**Control of density in ZnCdO2 (Cm) by biaxial strain in the (001) plane**

Calculations with PBE in VASP 6.6.1 are used to find the biaxial strain in the (001) plane that brings the density of ZnCdO2 (Cm) to 6.220 g/cm³ within 0.010 g/cm³. Calculations are available only at the following settings: -4.5, -3, -1.5 and 0 %.

A first calculation at -1.5 % yields 6.044 g/cm³. The value so far is too low. Since stretching a crystal usually lowers its density, the next run uses -4.5 %, which gives 6.222 g/cm³. This meets the tolerance, and the search is complete after two runs.